### Reaching a wanted maximum zone-centre phonon frequency without LO shift in Zr2HfTiO8 (C222): a scan of the biaxial strain in the (010) plane

At which biaxial strain in the (010) plane does the maximum zone-centre phonon frequency without LO shift of Zr2HfTiO8 (C222) come to 769 cm⁻¹, within 6 cm⁻¹? This is answered with calculations using PBEsol in VASP 6.6.1. The choice is limited to -3, -1.5, 0, +1.5 and +3 %, because runs were possible only at these settings.

The search begins at 0 %, and the result there is 812 cm⁻¹. This is too high, and one run does not show which way to go, so a second run is made at +1.5 %. It gives 787 cm⁻¹. A straight line through the last two runs reaches the target at about +2.6 %. The nearest available setting is +3 %, which gives 759 cm⁻¹. The target of 769 cm⁻¹ lies between the results for +1.5 % and +3 %, which are neighbours among the available settings. Neither result is within the tolerance, so the search found no matching setting. The nearest is +3 % at 759 cm⁻¹, and linear interpolation puts the target at about +2.5 %.